The task is to find the pressure that brings the volume per atom of KNaNiF4 (I4mm) to 13.01 Å³, within 0.08 Å³. Each run is a PBE calculation in VASP 6.6.1. Only the settings 0, 2.5, 5 and 7.5 GPa are open to us.

The starting point is 0 GPa. There the value is 14.49 Å³. At this point the value is too high. A known fact helps here: pressure lowers the volume per atom. It points the search toward 2.5 GPa. The value for 2.5 GPa is 13.87 Å³. Draw a straight line through the last two results. It meets the target near 6.0 GPa. We run the nearest setting, 5 GPa, and get 13.38 Å³. A straight line through the last two runs reaches the target at about 6.9 GPa. The nearest available setting is 7.5 GPa. It gives 12.97 Å³. This falls within the tolerance. No further runs are needed.